The density of 11 crystals that contain nitrogen is calculated one candidate at a time, with optB88-vdW in VASP, until one comes within 0.300 g/cm³ of 8.377 g/cm³. The mean atomic mass of each candidate is already known and is listed below.

| candidate | mean atomic mass (u) |
|---|---|
| ZrTi2N3 (I4/mmm) | 38.2 |
| Y2AlN3 (P6_3mc) | 41.1 |
| ZrMo3N4 (P-6m2) | 54.4 |
| MgGeN2 (Pna2_1) | 31.2 |
| ZrTiN2 (P4/mmm) | 41.8 |
| Zn2N (R-3m) | 48.3 |
| LaN (P6_3/mmc) | 76.5 |
| ScGaN2 (R-3m) | 35.7 |
| TaWN2 (P3m1) | 98.2 |
| TiTaWN3 (Pm) | 75.8 |
| TiNbN2 (I4_1/amd) | 42.2 |

For crystals that contain nitrogen, a higher mean atomic mass has in earlier results usually been accompanied by a higher density. The next candidate was selected accordingly.

The first candidate is ScGaN2, with a calculated density of 5.611 g/cm³.

The value falls short of the target. The next candidate therefore has a higher mean atomic mass: ZrMo3N4, at 54.4 u, which gives 8.486 g/cm³.

As the result lies within the tolerance, the search ended with this crystal.